**Screening crystals of three elements for a target band gap**

We sought, among 14 crystals of three elements, a crystal with a band gap of 3.130 eV to within 0.100 eV. Candidates were calculated one after another with PBEsol using GPAW. These calculations were performed on structures relaxed earlier with r2SCAN.

The mean atomic mass of each candidate is already known and is listed below.

| candidate | structure | mean atomic mass (u) |
|---|---|---|
| SiGe2Sn3 | Cm | 88.25 |
| Ag2CO3 | P2_1/m | 45.96 |
| Al5As4P | Cm | 46.56 |
| BaGeO3 | P2_12_12_1 | 51.59 |
| Ba2CuTe3 | P-6 | 120.17 |
| TiCuMo | half-Heusler | 69.12 |
| PbSO3 | P2_1/m | 57.45 |
| In3BN4 | Pm | 51.41 |
| Cd2TeSe | P4/nmm | 107.85 |
| Si2Ge5Sn | P3m1 | 67.25 |
| ZnGeP2 | I-42d | 49.99 |
| BaZrS3 | Pnma | 64.95 |
| Zn2TeSe | P3m1 | 84.33 |
| ScInO3 | R-3 | 41.55 |

The choice of candidates was guided by earlier results for crystals of three elements, in which a higher mean atomic mass mostly goes with a smaller band gap. We began with TiCuMo, for which the band gap is 0.000 eV. To raise the result, we selected a crystal with a lower mean atomic mass: ScInO3, at 41.55 u. Its calculation yields 3.148 eV. The result lies within the tolerance, and this crystal is therefore the one sought.